Goal: a longitudinal speed of sound of 4.84 km/s (tolerance 0.10 km/s) among 12 crystals of two elements. Method: PBEsol in Quantum ESPRESSO 7.5, one candidate per run.

From earlier calculations I already have the volume per atom for every candidate, as shown in the following table.

| candidate | structure | volume per atom (Å³) |
|---|---|---|
| WSi2 | I4/mmm | 13.4 |
| LiF | rock salt | 8.0 |
| YBi | rock salt | 30.3 |
| In2Pt | antifluorite | 21.4 |
| HfO2 | fluorite | 10.5 |
| SnO | rock salt | 15.9 |
| SrPd5 | P6/mmm | 18.1 |
| LiBr | zinc blende | 24.5 |
| ZrRh3 | Cu3Au type | 14.9 |
| YTe | WC type | 28.3 |
| Cu2O | Pn-3m | 12.6 |
| Pd3Sn | Cu3Au type | 15.7 |

Among crystals of two elements, earlier results indicate that a larger volume per atom usually comes with a lower longitudinal speed of sound. This tells me which candidate to try. My first calculation was for SnO. It gave 4.43 km/s. To bring the value up, I picked WSi2, with a smaller volume per atom (13.4 Å³), and got 7.10 km/s. A straight line through the last two results puts the target at a volume per atom of about 15.5 Å³. Of the remaining candidates, Pd3Sn comes nearest (15.7 Å³), and it gave 4.83 km/s. This crystal is the one I was looking for.